**Films that contain barium: selection by electron affinity**

Which of 14 films that contain barium has an electron affinity of 2.22 eV, within 0.09 eV? To answer this, the electron affinity is computed with HSE06@PBE, using GPAW, for one candidate at a time. Structural relaxation was done separately, with PBEsol, before the properties were calculated.

The table below lists the band gap of each candidate, taken from earlier calculations.

\begin{tabular}{lrrr}
\hline
candidate & crystal structure & film & band gap (eV) \\
\hline
BaO(110) & rock salt & 9.8 Å & 2.646 \\
BaP2C(10-10) & R-3m & 7.5 Å & 1.582 \\
BaZnAsF(100) & P4/nmm & 4.2 Å & 1.746 \\
BaPbH2Cl2(100) & – & 9 Å, Pb at the surface & 2.913 \\
Ba3Pb2S5(110) & – & 11 Å, Pb at the surface & 1.289 \\
BaCa2F6(10-10) & P-3m1 & 14.0 Å & 7.555 \\
BaCaSn2S4(010) & – & 12 Å, Ca at the surface & 2.413 \\
BaIF(100) & P4/nmm & 9.2 Å & 4.587 \\
BaSrTe2(110) & – & 10 Å, Sr at the surface & 2.394 \\
BaSr2O3(10-10) & P-3m1 & 9.6 Å & 1.811 \\
BaNaBi(10-10) & P-62m & 14.8 Å & 0.815 \\
BaCaH2Cl2(100) & – & 9 Å, Ca at the surface & 5.149 \\
Ba2Ca3Cl10(001) & – & 10 Å, Ba at the surface & 5.329 \\
BaSrI2F2(010) & P2\_1/m & 9.1 Å & 5.168 \\
\hline
\end{tabular}

Earlier results for films that contain barium show that those with a larger band gap mostly have a smaller electron affinity. This guides the choice of candidates.

For the first candidate, BaSrTe2(110), the calculated electron affinity is 2.42 eV. The value exceeds the target. The next choice is BaO(110), which has a larger band gap of 2.646 eV, and the calculation gives 1.09 eV. The value falls short of the target. The next choice is BaCaSn2S4(010), which has a smaller band gap of 2.413 eV, and the calculation gives 2.31 eV. Since this result is within the tolerance of the target value, the search among the candidates is complete.